# Selection among crystals that contain copper by formation energy

Here the aim was a formation energy of −0.3267 eV/atom, within 0.0500 eV/atom, among 13 crystals that contain copper. Each candidate was calculated in turn at the rev-vdW-DF2 level in VASP. Known values of the mean atomic mass for all candidates are given in the following table.

| candidate | structure | mean atomic mass (u) |
|---|---|---|
| NiCuAuSn | Pmn2_1 | 109.5 |
| CuSnH12N2O6 | P-1 | 14.5 |
| CuGeSb2S5 | P3m1 | 60.0 |
| MgCuSn2H6 | Amm2 | 33.1 |
| In5Cu2Ag5 | P3m1 | 103.4 |
| CuPb2Cl2O2 | I4/mmm | 83.0 |
| GaCuTeSe | I4mm | 85.0 |
| NiCuPdSn | Pmn2_1 | 86.8 |
| Cu2TeS | P4mm | 71.7 |
| MgCuO2 | Amm2 | 30.0 |
| ZnCu2GeS4 | I-42m | 49.2 |
| CrCuP2S6 | C2 | 37.0 |
| CuAu7 | Fm-3m | 180.3 |

Earlier results for crystals that contain copper show that those with a higher mean atomic mass mostly have a higher formation energy, and this trend guided the choice of candidates.

1. We began with ZnCu2GeS4, whose formation energy comes out as −0.5469 eV/atom.
2. The result falls short of the target. Moving to a higher mean atomic mass, we calculated Cu2TeS (71.7 u) and obtained −0.1324 eV/atom.
3. Assuming a linear relation between the last two points, the target corresponds to a mean atomic mass of roughly 61.2 u. Among the candidates left, CuGeSb2S5 is closest at 60.0 u, and it yields −0.3044 eV/atom.

Since its value matches the target of −0.3267 eV/atom within the tolerance, this crystal is the one that was looked for.